## Search over share of Se replaced by S for a target formation energy of MgZn2CdSe4 (Cm)

The task is to find the share of Se replaced by S at which MgZn2CdSe4 (Cm) has a formation energy of −0.8425 eV/atom, within 0.0050 eV/atom. The calculations use PET-OMat-S in UPET. Results can be obtained at 0, 25, 50, 75 and 100 % only.

The first run, at 50 %, gives −0.8592 eV/atom.
This is too low. One run does not show which way to go, so a second run follows at 25 %. It gives −0.8399 eV/atom.
This meets the target of −0.8425 eV/atom. The search took two runs.